**Tuning the band gap of Al3Ga3In2N8 (Pm) through the biaxial strain in the (001) plane**

Target: a band gap of 2.181 eV for Al3Ga3In2N8 (Pm), within 0.008 eV. The biaxial strain in the (001) plane is varied in HSE06@PBE runs with GPAW 26.7.0. The geometries used here were relaxed with r2SCAN beforehand. Runs are possible only at -3, -2, -1 and 0 %.

First run at 0 %: 2.225 eV. Because the first run already sits at the end of the available range and its result is too high, the search continues on the one remaining side with -1 %, which yields 2.186 eV. This is within tolerance of the target, so the search ends.